### Screening crystals that contain nitrogen by their minimum direct gap

The target is a minimum direct gap of 2.44 eV, with a tolerance of 0.05 eV. There are 8 crystals that contain nitrogen to choose from. We calculate them one at a time, with revTPSS in VASP. All structures had been relaxed in advance. That relaxation used LDA, a different method. We already know the mean atomic mass of each candidate. They are shown in the table below.

```
candidate         mean atomic mass (u)
Zn2SiGeN4 (P2_1)                    36
ScGaN2 (Cm)                         36
Hf2SiN4 (Pm)                        63
Y6ScGaN8 (C2/m)                     48
ScAlN2 (Cm)                         25
Sc2AlInN4 (P2/m)                    36
ScInN2 (Cm)                         47
Si3Ge3N8 (R3)                       30
```

Here is a useful pattern from earlier results. Among crystals that contain nitrogen, the minimum direct gap is mostly smaller when the mean atomic mass is higher. This guides the search.

Our first choice is Y6ScGaN8. For it we obtain 0.56 eV. The value lies below the target. The next candidate should have a lower mean atomic mass. ScAlN2 has 25 u, and it gives 2.41 eV. Here we have found the crystal we were looking for. No more candidates need checking.